The question is which of 10 nitrogen-doped crystals that contain sulfur has a maximum gap near the Fermi level of 0.384 eV, to within 0.020 eV. We answer it with PBE+D3(BJ) calculations in VASP, one candidate at a time.

We collect the distance to the site's neighbours of the candidates, taken from earlier calculations, in the following table.

| candidate | crystal structure | defect | mean distance to neighbours (Å) |
|---|---|---|---|
| Ga4Se3S | P3m1 | N-doped, cell of 32 atoms | 1.96 |
| PtSn2S6 | P-3m1 | N-doped, cell of 36 atoms | 2.14 |
| HgS | P3_221 | N-doped, cell of 24 atoms | 2.11 |
| Sn2Se3S | P3m1 | N-doped, cell of 24 atoms | 2.22 |
| SnSeS | P3m1 | N-doped, cell of 24 atoms | 2.22 |
| BiSbTe2S | R3m | N-doped, cell of 35 atoms | 2.78 |
| ZrHfSe2S2 | P3m1 | N-doped, cell of 24 atoms | 2.07 |
| TiSnS4 | P-3m1 | N-doped, −0.8% biaxial strain in the (0001) plane, cell of 24 atoms | 1.94 |
| HfS2 | CdI2 type | N-doped, −1% biaxial strain in the (0001) plane, cell of 27 atoms | 2.04 |
| Sn2SeS3 | P3m1 | N-doped, cell of 24 atoms | 2.23 |

In earlier results for nitrogen-doped crystals that contain sulfur, the maximum gap near the Fermi level is mostly smaller where the distance to the site's neighbours is larger. This guides which candidate we examine next.

The first candidate, N-doped Sn2SeS3, gives 0.336 eV. Being below the target, this points to a crystal with a smaller distance to the site's neighbours, and N-doped Sn2Se3S, at 2.22 Å, yields 0.283 eV. The result for N-doped Sn2Se3S moves away from the target, against the rule of thumb, so distance to the site's neighbours alone does not determine the outcome. We continue the search. To bring the value up, we select N-doped HgS, whose distance to the site's neighbours of 2.11 Å is smaller, and obtain 0.494 eV. The last two results place the target at a distance to the site's neighbours of about 2.17 Å on a straight line. Nearest among the remaining crystals is N-doped PtSn2S6 (2.14 Å), which gave 0.393 eV. This crystal therefore matches the target of 0.384 eV, and the search stops after four runs.